**Finding a crystal with a given band gap among crystals of space group P2_1/c**

Here it is shown how one of 11 crystals of space group P2_1/c can be found with a band gap within 0.2 eV of 4.7 eV. Each calculation is made with PBE0@PBE in GPAW 26.7.0 and covers a single candidate. The structures were not relaxed in these calculations. They had already been relaxed with r2SCAN. Each candidate has a known mean atomic mass, and these values are listed in the following table.

| candidate | mean atomic mass (u) |
|---|---|
| NaHSeO4 | 23.85 |
| NaHSO4 | 17.15 |
| WO3 | 57.96 |
| HfSnO4 | 60.20 |
| HgP4 | 64.90 |
| YNbO4 | 40.97 |
| Li2SeO4 | 22.41 |
| Na3YCl6 | 37.06 |
| NaTeHO4 | 30.80 |
| CaMgTe4 | 95.80 |
| K6Si2O7 | 26.85 |

Among crystals of space group P2_1/c, a higher mean atomic mass has mostly been found together with a smaller band gap in earlier results. The search is guided by this rule.

The calculation is first made for Li2SeO4, giving 7.2 eV. The value is too high. The next candidate is therefore WO3, whose mean atomic mass of 57.96 u is higher, and 3.8 eV is found for it. From the last two results, a straight line suggests a mean atomic mass of about 48.55 u. The candidate closest to this is YNbO4, with 40.97 u, and a value of 4.8 eV is found. This crystal is therefore the one that was looked for, and the search is complete.